Screening crystals that contain lead by their minimum direct gap

Out of 11 crystals that contain lead, we look for a crystal whose minimum direct gap comes to 2.53 eV, allowing 0.07 eV. Its minimum direct gap is computed candidate by candidate with PBEsol in the unnamed code. The mean nearest-neighbour distance of every candidate is already known from earlier calculations, as the following table shows.

<table>
<tr><th>candidate</th><th>mean nearest-neighbour distance (Å)</th></tr>
<tr><td>MgPbO3 (R3c)</td><td>2.076</td></tr>
<tr><td>ZrTiSnPbO6 (Pmm2)</td><td>2.013</td></tr>
<tr><td>Pb3Se2S (Immm)</td><td>2.991</td></tr>
<tr><td>Sr3PbO4 (Pm-3m)</td><td>2.567</td></tr>
<tr><td>SrHf2PbO6 (Imm2)</td><td>2.167</td></tr>
<tr><td>ZrSnPb2O6 (Fm-3m)</td><td>2.215</td></tr>
<tr><td>ZrHfPb2O6 (Fm-3m)</td><td>2.233</td></tr>
<tr><td>Ba2HfPbO6 (P4/mmm)</td><td>2.260</td></tr>
<tr><td>MgPb2Se2S (Cmc2_1)</td><td>2.638</td></tr>
<tr><td>Zn2Hg3Pb3Se8 (Cmm2)</td><td>2.590</td></tr>
<tr><td>HfTi2Pb3O9 (Pmm2)</td><td>2.020</td></tr>
</table>

Earlier results for crystals that contain lead show that those with a larger mean nearest-neighbour distance mostly have a smaller minimum direct gap. This trend guides the choice of which candidate to try next.

We start with ZrHfPb2O6, for which the calculation gives 2.36 eV. The result falls short of the target. We therefore choose SrHf2PbO6, with its smaller mean nearest-neighbour distance of 2.167 Å, and the calculation gives 3.58 eV. If the last two results are joined by a straight line, the target falls at a mean nearest-neighbour distance of about 2.224 Å. The nearest candidate still available is ZrSnPb2O6, at 2.215 Å, with a result of 2.49 eV. This crystal is therefore the one the search was looking for.